## Looking for a target band gap among crystals that contain arsenic

Goal: among 10 crystals that contain arsenic, find one whose band gap is 0.333 eV, allowing 0.040 eV either way. We run PBEsol in Quantum ESPRESSO 7.5 for one candidate at a time. For each candidate the mean atomic mass is already available:

\begin{tabular}{lrr}
\hline
candidate & structure & mean atomic mass (u) \\
\hline
ZnAgAsO4 & I-4 & 44.60 \\
GaMoAs & I4mm & 80.20 \\
In6SbAsP4 & Cm & 84.12 \\
Mn6Ga2Fe6AsP & I-42m & 56.88 \\
GaIn2As2P & Imm2 & 80.03 \\
AlGa4InAs5P & Cm & 68.86 \\
Al2In4As5P & Cm & 76.57 \\
Al4Ga2AsP5 & Cm & 39.76 \\
Ca12AsP3N4 & Pm & 35.24 \\
CaAuAs & P6\_3mc & 103.99 \\
\hline
\end{tabular}

For crystals that contain arsenic, earlier results suggest that the mean atomic mass and the band gap tend to move in opposite directions: a higher mean atomic mass mostly means a smaller band gap. That guides which candidate to try.

1. First up is GaMoAs, with a band gap of 0.000 eV.
2. To bring the value up, we choose a crystal with a lower mean atomic mass, namely AlGa4InAs5P (68.86 u). The result is 0.509 eV.
3. A linear estimate from the last two results points to a mean atomic mass of roughly 72.78 u. The closest remaining candidate is Al2In4As5P, at 76.57 u, which gives 0.360 eV.

This crystal meets the target of 0.333 eV within the tolerance, and the search ends.